## Which of the crystals that contain magnesium comes closest to the wanted Debye temperature

Among 10 crystals that contain magnesium, one is sought whose Debye temperature equals 488.14 K to within 20.00 K. Candidates are calculated one by one with SevenNet-0+D3(BJ) in SevenNet 0.13.0. Listed below is the mean atomic mass, already available, for each candidate.

```json
[
  {"candidate": "MgCdGeSnO6 (R3)", "mean atomic mass (u)": 42.40},
  {"candidate": "MgNb2O6 (P2_12_12)", "mean atomic mass (u)": 34.01},
  {"candidate": "Mg2ZrTi3O10 (Cm)", "mean atomic mass (u)": 27.71},
  {"candidate": "Mg2GaAgSe4 (I-42m)", "mean atomic mass (u)": 67.76},
  {"candidate": "Mg2TiSiO6 (R3)", "mean atomic mass (u)": 22.06},
  {"candidate": "Mg2ZrSiO6 (R3)", "mean atomic mass (u)": 26.39},
  {"candidate": "Mg4Zr2SiSnN8 (P1)", "mean atomic mass (u)": 33.66},
  {"candidate": "Mg2Zn3Cd2Te7 (R3m)", "mean atomic mass (u)": 97.34},
  {"candidate": "MgNb2O6 (P2_1/c)", "mean atomic mass (u)": 34.01},
  {"candidate": "MgZnAl4O8 (F-43m)", "mean atomic mass (u)": 23.26}
]
```

Among crystals that contain magnesium, a higher mean atomic mass has mostly gone with a lower Debye temperature in earlier results. The choice of candidates follows this.

Starting with Mg2ZrTi3O10, the result is 574.36 K. This is too high, so a crystal with a higher mean atomic mass is next: MgNb2O6 (P2_12_12), with 34.01 u. It gives 482.16 K. This crystal is the one sought, and the search ends.